The task is to find which of 9 crystals of space group Pmn2_1 has a band gap of 1.58 eV, within 0.06 eV. We shall calculate the band gap with rev-vdW-DF2 in VASP, taking one candidate after another.

Earlier calculations provide the following values of the formation energy for the candidates.

| candidate | formation energy (eV/atom) |
|---|---|
| Pb2TeSe | -0.46 |
| SiP2C | 0.37 |
| HgSe4S | 0.16 |
| Tl2NCl | 0.01 |
| Al2NCl | -0.96 |
| SiPbS2F2 | -1.50 |
| Ga2NCl | -0.44 |
| TiMoTe4 | -0.40 |
| In2NCl | -0.23 |

Among crystals of space group Pmn2_1, a higher formation energy has mostly gone with a smaller band gap in earlier results, and this helps us decide what to try next.

First, In2NCl: the calculation gives 0.81 eV. We are below the target, so we go to Al2NCl, whose formation energy is lower at -0.96 eV/atom. This gives 1.00 eV. The result is below the target, so the next candidate should have a lower formation energy. We choose SiPbS2F2, with -1.50 eV/atom, and get 1.59 eV. The result is near enough to 1.58 eV, and this crystal is the one we wanted.